The task is to find, among 8 crystals of two elements, a crystal whose volume per atom is 23.1 Å³ within 0.5 Å³. Calculations with PBEsol0 in VASP treat one candidate after another.

Below, the mean atomic mass is listed for each candidate. These values are already known.

```
candidate,mean atomic mass (u)
CdO (rock salt),64.2
ZnS (zinc blende),48.7
HfC (rock salt),95.3
GaSb (zinc blende),95.7
GaAs (zinc blende),72.3
AgBr (rock salt),93.9
GaP (zinc blende),50.3
PbS (rock salt),119.6
```

For crystals of two elements, previous calculations show a trend: the mean atomic mass and the volume per atom mostly rise together. A higher mean atomic mass therefore suggests a larger volume per atom.

We begin with PbS. Its volume per atom comes out as 25.7 Å³.

Too high. The next candidate should have a lower mean atomic mass, so we take GaSb (95.7 u). Its result is 27.8 Å³.

For GaSb the value went the wrong way, although the rule of thumb suggested otherwise. The mean atomic mass alone does not decide the outcome. Since the value exceeds the target, GaAs follows, with a lower mean atomic mass of 72.3 u. It yields 22.2 Å³.

Too low. The next candidate should have a higher mean atomic mass, so we take AgBr (93.9 u). Its result is 23.2 Å³.

With a value this close to the target of 23.1 Å³, this crystal is the answer, found after four runs.